We used the unnamed code with BLYP+U+D3(BJ) to work out which share of S replaced by Se gave CuAg2C3S3N3 (Cm) a band gap of 2.157 eV, allowing 0.020 eV either way. The geometries came from an earlier relaxation with r2SCAN. Only the settings 0, 33.3, 66.7 and 100 % are admissible for the calculations.

Our first try was at 100 %, which came out at 1.875 eV. That first run, at the outermost setting, gave a value that was too low. Nothing lay past it, so we went the other way to 66.7 %, and the result was 2.029 eV. From the last two runs, a linear estimate gave about 39 %. We could not run exactly there, so we took 33.3 % and got 2.164 eV. That fell inside the tolerance, and we were done after three runs.